The question is which strain along [0001] under uniaxial stress brings the band gap of Sc2InN3 (P-3m1) to 0.923 eV, within 0.009 eV. Calculations with PBE in FLEUR answer it. Structure relaxation used a different method: r2SCAN. Runs are possible only at -2, -1, 0, +1 and +2 %.

The first run, at 0 %, gives 1.022 eV. That is too high. The direction is not yet clear, so a second run follows at −2 %. It gives 1.098 eV. Fitting a straight line to the last two points puts the target at about +2.6 %. The run at +2 %, the nearest option, gives 0.918 eV. This is within the tolerance. The search ends.